For SiC (R3m), the question is which shear strain between [0001] and [1-100] gives a minimum direct gap of 2.85 eV within 0.01 eV. Each run is a GFN1-xTB calculation in tblite. Before these calculations, all structures had been relaxed with PBEsol. The answer is limited to the computed settings, which are 0, +2.25, +4.5 and +6.75 %.

First run: +6.75 %, giving 2.80 eV. A value below the target at the end of the range leaves only one direction open. The run with +2.25 % comes next and gives 2.94 eV. The last two results, joined by a straight line, point to about +5.1 %. At +4.5 %, the nearest setting, the result is 2.87 eV. Settings +4.5 % and +6.75 % are adjacent and their results enclose the target of 2.85 eV. Neither lies within the tolerance, so the search ends without a match. The nearest result is 2.87 eV, from +4.5 %. Interpolating linearly gives about +5.1 %.